# Adjustment of the biaxial strain in the (100) plane for a chosen volume per atom of Pb8TeSe7 (C2/m)

At what biaxial strain in the (100) plane does the volume per atom of Pb8TeSe7 (C2/m) come to 30.412 Å³, within 0.060 Å³? Calculations with MACE-MPA-0 in MACE 0.3.16 provide the answer. Only a fixed set of settings could be run, namely -2, -1, 0, +1 and +2 %.

The starting point was 0 %, where the value came out as 30.877 Å³. The last result was too high, and because stretching a crystal usually gives it more volume, the following run used -1 %. It returned 30.589 Å³.

A straight line through the last two runs reaches the target at about -1.6 %. The nearest available setting is -2 %, and it gave 30.294 Å³. The search ended without a match. The target of 30.412 Å³ falls between the results for the neighbouring settings -2 % and -1 %, but both lie outside the tolerance. I report -2 % as the closest, at 30.294 Å³, and linear interpolation places the target near -1.6 %.